The aim is to find which of 14 crystals of space group C2 that contain sulfur has a formation energy of -0.70 eV/atom, to within 0.04 eV/atom. The formation energy is calculated with r2SCAN in the unnamed code, one candidate at a time. The search is guided by the mean atomic mass, known for all candidates and given below.

| candidate | mean atomic mass (u) |
|---|---|
| Mg3ZnSe2S2 | 45.0 |
| InPSe2S2 | 61.3 |
| Zn6TeS5 | 56.7 |
| ZnAu2SiSe2S2 | 88.7 |
| Al2Cu2SeS3 | 44.5 |
| Ga4Cu2P2Se3S | 61.4 |
| Sc2BiSbS4 | 68.6 |
| ScPSe2S2 | 49.7 |
| Al2Ag2SeS3 | 55.6 |
| Hg6TeS5 | 124.3 |
| Ga2CuAgTe2S2 | 78.8 |
| In2Cu2Te3S | 96.4 |
| Li2In4Bi2SeS3 | 88.9 |
| Al2Au2SeS3 | 77.9 |

The choice is guided by earlier results for crystals of space group C2 that contain sulfur: within that group, those with a higher mean atomic mass mostly show a higher formation energy.

For Zn6TeS5, the first candidate, the formation energy comes out at -0.89 eV/atom. This is too low, so the next candidate has a higher mean atomic mass: Sc2BiSbS4, with 68.6 u. It gives -1.40 eV/atom. With Sc2BiSbS4 the result moves the wrong way, so the mean atomic mass is only a rough guide. The search continues from here. Since the result falls short of the target, Hg6TeS5 is chosen next for its higher mean atomic mass of 124.3 u. Its value is -0.21 eV/atom. Joining the last two results by a straight line gives a mean atomic mass of about 101.4 u for the target. In2Cu2Te3S, with 96.4 u, is the closest of those remaining and gives -0.42 eV/atom. The result is above the target, which points to a crystal with a lower mean atomic mass. Ga2CuAgTe2S2, whose mean atomic mass is 78.8 u, gives -0.46 eV/atom. Since the result exceeds the target, Al2Au2SeS3 is chosen next for its lower mean atomic mass of 77.9 u. Its value is -0.71 eV/atom. This is the crystal sought, as its value is close enough to -0.70 eV/atom.